# Tuning the mean nearest-neighbour distance of Bi3SbTe3Se3 (single layer) by share of Bi replaced by As

Goal: find the share of Bi replaced by As at which the mean nearest-neighbour distance of Bi3SbTe3Se3 (single layer) reaches 2.919 Å, within 0.010 Å. Calculated with PBEsol in VASP. The available settings are 0, 33.3, 66.7 and 100 %. Nothing in between can be run.

First calculation at 100 % gives 2.683 Å.

The value from the first run was too low. That run was already at an end of the available settings. So the search moves to the one side left. Next is 66.7 %, with 2.741 Å.

Still short of target. Pushed on to 33.3 %. Result is 2.805 Å.

Good direction. Not enough. Tried 0 %: 2.915 Å.

This is within the tolerance of the target. The search ends.